The question is which biaxial strain in the (0001) plane brings the volume per atom of Al5As4P (R3m) to 23.04 Å³, within 0.03 Å³. Calculations with vdW-DF-cx in SIESTA answer it. The set of possible settings is limited to -1, -0.5, 0, +0.5 and +1 %.

The search starts at 0 %. The result is 22.88 Å³.

The value so far is too low. It is known that stretching a crystal usually gives it more volume. This points to +0.5 %. The run there gave 23.05 Å³.

This matches the target within the tolerance. The search ends here.

An interpolation between the runs places an exact 23.04 Å³ at about +0.471 %.